This section follows a search for the pressure at which the lattice parameter b of MoTe4Br (P-1) equals 7.6410 Å within 0.0200 Å, using r2SCAN+rVV10 in VASP. We cannot choose the setting freely, because runs are possible only at 0, 1, 2 and 4 GPa.

The first run, at 0 GPa, gives 7.9019 Å. As pressure usually shortens the lattice parameters, and the present value is too high, the search moves towards 2 GPa. With this setting we obtain 7.6504 Å. This result is close enough to the target of 7.6410 Å, and the search stops after two runs.